Using VASP at the PBE+D3(BJ) level, we search for the number of layers that brings the minimum direct gap of GaSe (P6_3mc) to 1.10 eV within 0.05 eV. The accessible settings are limited to 1, 2, 3 and 4 layers.

We start at 2 layers and obtain 1.52 eV.

Above target after one run, the search continues at 3 layers, with a result of 1.27 eV.

Further along, at 4 layers, the result is 1.12 eV.

The result agrees with the target of 1.10 eV within the tolerance, and the search is complete.

The table below collects every run reported here, ordered as carried out.

| layers | minimum direct gap (eV) |
|---|---|
| 2 | 1.52 |
| 3 | 1.27 |
| 4 | 1.12 |